### Searching films with (11-20) faces for a wanted electron affinity

We search 11 films with (11-20) faces for one with an electron affinity of 4.05 eV, allowing 0.08 eV either way. Each candidate is calculated on its own, with r2SCAN in VASP. The table below lists the band gap for each candidate, taken from earlier calculations.

```
candidate         crystal structure    film  band gap (eV)
ScAlO3(11-20)                   R-3   5.0 Å          4.035
Al2CO(11-20)                  P-6m2   3.5 Å          2.551
Ge3Sn2C(11-20)                 P3m1   3.9 Å          0.522
MgHfIn2O6(11-20)              P-3m1   7.0 Å          2.329
NaBiO3(11-20)                   R-3  11.2 Å          1.306
Ge2TeSe(11-20)                  R3m   8.2 Å          1.023
MgCdS2(11-20)                  R-3m   7.6 Å          1.343
NaYS2(11-20)                   R-3m   3.9 Å          3.587
MgSnPbSe3(11-20)               P3m1   8.3 Å          1.606
ScAlN2(11-20)                  P3m1  10.0 Å          2.588
ZnHgSeS(11-20)                 P3m1   8.1 Å          1.742
```

We can use a trend seen in earlier results for films with (11-20) faces. Those with a larger band gap mostly have a smaller electron affinity, which tells us where to look.

We start with ScAlO3(11-20). Its electron affinity comes out as 2.40 eV. The value is below the target. We move to a smaller band gap and pick ScAlN2(11-20), with 2.588 eV, which gives 1.77 eV. The result for ScAlN2(11-20) moved away from the target, against the rule of thumb. So the band gap does not decide everything here, and we carry on with the search. To bring the value up, we go to a crystal with a smaller band gap: Ge3Sn2C(11-20), at 0.522 eV. This gives 4.19 eV. Following a straight line through the two latest results, we want a band gap near 0.642 eV. Ge2TeSe(11-20), with 1.023 eV, is the closest one left. It gives 4.08 eV. This crystal matches the target of 4.05 eV, so we are done after four runs.